# Locating a wanted minimum direct gap among crystals that contain selenium

For 15 crystals that contain selenium I look for a minimum direct gap of 0.99 eV, allowing 0.06 eV. The minimum direct gap is calculated in GPAW with PBE, one candidate after another. The structures used here had been relaxed beforehand with LDA, not with the method of the calculations themselves.

Known beforehand is the mean atomic mass of each candidate. It is listed here.

```
candidate           mean atomic mass (u)
Cs2RbTaSe8 (I-42m)                 97.00
Mg2Cd2SeS3 (Pmm2)                  56.07
Cd6Te3SeS2 (Cm)                   100.03
Zn2Cd2SeS3 (Pmm2)                  66.34
Cd4TeSe3 (Cm)                     101.77
Zn8SeS7 (P3m1)                     51.65
Zn2SeS (P3m1)                      60.45
GaTlSe2 (I4/mcm)                  108.01
Zn4TeSe3 (Cm)                      78.25
Pb4TeSe3 (Imm2)                   149.16
Be2Cd2SeS3 (Pmm2)                  52.25
Cd2TeSe (P3m1)                    107.85
GaCuSe2 (I-42d)                    72.80
FeSe2 (Pnnm)                       71.26
ZrHf2TiSe8 (P-42m)                 93.99
```

In earlier results for crystals that contain selenium, crystals with a higher mean atomic mass mostly had a smaller minimum direct gap. I rely on this when picking the next candidate. For Cd4TeSe3, the first candidate, the result is 0.49 eV. The value falls short of the target. Next comes Zn4TeSe3, with a lower mean atomic mass of 78.25 u, and it gives 1.04 eV. This crystal meets the target of 0.99 eV, so the search ends here.